To find an electronic permittivity of 5.1 within 0.1 among 10 crystals that contain nitrogen, candidates are calculated one at a time with r2SCAN+D4 in the unnamed code. The minimum direct gap of each candidate, known from earlier calculations, is listed below.

```
candidate        minimum direct gap (eV)
Al3BN4 (P-43m)                     3.977
BN (wurtzite)                      9.025
SiBPN4 (R3)                        5.237
HgH4C3I2N (P-1)                    2.612
AlN (P6_3/mmc)                     4.098
Li3N (P6/mmm)                      1.717
Zn2GaPN4 (I-4)                     3.461
SiC2N4 (Pn-3m)                     4.840
CuBC4N4 (P-43m)                    3.612
Ga4CN2O (I-42m)                    2.143
```

Since earlier results for crystals that contain nitrogen show that a larger minimum direct gap mostly goes with a lower electronic permittivity, the choice follows this trend.

Al3BN4 comes first and gives 4.5. Since the result is too low, we turn to a smaller minimum direct gap and take Ga4CN2O (2.143 eV). It gives 5.7. The straight line through the last two results reaches the target near a minimum direct gap of 3.060 eV. The nearest candidate left is Zn2GaPN4 (3.461 eV), with 5.1. The search therefore ends here, with this crystal as the one sought.